Here is the question. At which strain along [110] under uniaxial stress does the volume per atom of NaCuSe (P4/nmm) reach 17.82 Å³, within 0.01 Å³? We answer it with LDA calculations in SIESTA 5.4.2. The catch is that runs exist for -1, 0, +1 and +2 % and for nothing in between.

First try: 0 %. That gives 17.74 Å³. The value came out too low. What we know is that stretching a crystal usually gives it more volume. So +1 % is the sensible next step. It gives 17.80 Å³. The value improved but has not reached the target. So we continue to +2 %, which gives 17.85 Å³. The target 17.82 Å³ lies between the results for +1 % and +2 %. These two are neighbours among the settings. Neither result is within the tolerance. The closest is +1 %, with 17.80 Å³. A straight line between the two results reaches the target at about +1.4 %.